For Ni2AuSn (Cmcm), the biaxial strain in the (001) plane was sought at which the density equalled 12.79 g/cm³ to within 0.03 g/cm³. All runs used PBEsol in VASP 6.6.1. Only the settings -2.4, -1.2, 0, +1.2 and +2.4 % were available for runs.

Run one was done at 0 % and gave 12.62 g/cm³. It was known that stretching a crystal usually lowers its density. As the current value was too low, the search moved to -2.4 %, which gave 12.92 g/cm³. A linear estimate from the last two results put the target at about -1.4 %. The run was made at -1.2 %, the closest setting, and gave 12.77 g/cm³. This was within the tolerance, and the search ended after three runs.